The aim is to find the biaxial strain in the (0001) plane at which La2ScAlO6 (R-3) has a density of 6.156 g/cm³ (within 0.010 g/cm³), using PBEsol calculations carried out with VASP. Only the settings -1.6, -0.8, 0, +0.8 and +1.6 % were accessible in the calculations.

The search begins at 0 %, where the result is 6.218 g/cm³. Because stretching a crystal usually lowers its density, a result that is too high points to +0.8 % as the next setting. That run gives 6.152 g/cm³. Since this is within the tolerance, no further runs are needed, and the search is complete after two runs. Between the runs, interpolation gives about +0.752 % as the setting for exactly 6.156 g/cm³.